The search covers 12 crystals of space group P4/mmm, looking for one with a density of 10.34 g/cm³, within 0.20 g/cm³. Each candidate is calculated separately with SevenNet-l3i5 in SevenNet. The following table lists the known mean atomic mass of each candidate.

| candidate | mean atomic mass (u) |
|---|---|
| Zr2HfPb3O9 | 75 |
| LaTa2AgO7 | 66 |
| Ba2SrSn3O9 | 57 |
| CsLaNb2O7 | 52 |
| AuPt | 196 |
| BaSrO2 | 64 |
| ZrNbN2 | 53 |
| CdPd | 109 |
| MgZnCd4N4 | 60 |
| Ba2HfCrO6 | 60 |
| La2ZnSiO6 | 47 |
| NaZr2BiO6 | 51 |

The search is guided by earlier results for crystals of space group P4/mmm, in which a higher mean atomic mass usually came with a higher density.

1. Calculated first, AuPt yields a density of 19.44 g/cm³.
2. The result is too high. Aiming lower, we pick a candidate with a lower mean atomic mass, namely CdPd with 109 u, and obtain 10.31 g/cm³.

That matches the target of 10.34 g/cm³ within the tolerance, so the search ends with this crystal.